I searched for the biaxial strain in the (0001) plane at which the calculated in-plane stress of SiC (R3m) equals 4.6 GPa within 0.5 GPa. All runs used Vashishta in LAMMPS 22 Jul 2025. I could run the calculations only at the following settings: -1, -0.5, +0.5 and +1 %.

I began at -0.5 %, which gave -2.3 GPa. The last result was too low, and because more stretching needs more tensile stress, the following run used +1 %. It returned 4.3 GPa. Since this value lies within the tolerance, no further runs were needed, and the search took two runs in total.